The biaxial strain in the (0001) plane at which Hf2Se3S (P3m1) attains a given density

Which biaxial strain in the (0001) plane brings the density of Hf2Se3S (P3m1) to 7.554 g/cm³, within 0.009 g/cm³, was established by successive MACE-MPA-0+D3(BJ) calculations with MACE. Calculations are available only at -1.5, -1, -0.5 and 0 %, so the search is confined to these settings.

Starting at −0.5 %, the calculation gives 7.490 g/cm³. It is known that stretching a crystal usually lowers its density. As the result so far was too low, the search continued with −1.5 %, yielding 7.615 g/cm³. The straight line connecting the two latest results crosses the target at about −1.01 %, and the nearest available choice, −1 %, gives 7.553 g/cm³. The result of 7.553 g/cm³ at −1 % lies within the tolerance, and the search ends after three runs.

In the table below, the runs described above appear in the sequence in which they were performed.

| strain (%) | density (g/cm³) |
|---|---|
| −0.5 | 7.490 |
| −1.5 | 7.615 |
| −1 | 7.553 |